# Matching a required ionisation energy within films with (10-10) faces

Which of 8 films with (10-10) faces has an ionisation energy of 4.66 eV, within 0.07 eV? We calculate the ionisation energy one candidate at a time with r2SCAN in VASP. These calculations start from structures relaxed with PBE.

For each candidate, the band gap is known from earlier calculations and is listed below.

```
candidate          crystal structure    film  band gap (eV)
LiCl(10-10)                 wurtzite   6.8 Å          6.584
GaN(10-10)                  wurtzite   8.4 Å          1.835
CdS(10-10)                  wurtzite  14.6 Å          1.748
HfTiC2(10-10)                   R-3m   3.7 Å          0.592
PbS(10-10)                    P6_3mc  10.7 Å          1.107
MgTe(10-10)                 wurtzite  16.0 Å          2.977
Li3Al2GaO6(10-10)               P31m   9.3 Å          2.577
K2PtF6(10-10)                  P-3m1  15.3 Å          2.889
```

Prior data on films with (10-10) faces link a larger band gap with a higher ionisation energy in most cases. This relation directs the search.

The search begins with K2PtF6(10-10). Its calculated ionisation energy is 6.29 eV.

This is too high, so a crystal with a smaller band gap follows: HfTiC2(10-10), with 0.592 eV. It gives 3.96 eV.

The last two results, joined by a straight line, point to a band gap of roughly 1.282 eV. PbS(10-10), with 1.107 eV, is nearest among those left and returns 5.12 eV.

No remaining candidate has a band gap in the expected range of 0.592 eV to 1.107 eV, a range that follows from the results and the search rule together. The search therefore stops after three runs. The closest result is 5.12 eV, for PbS(10-10).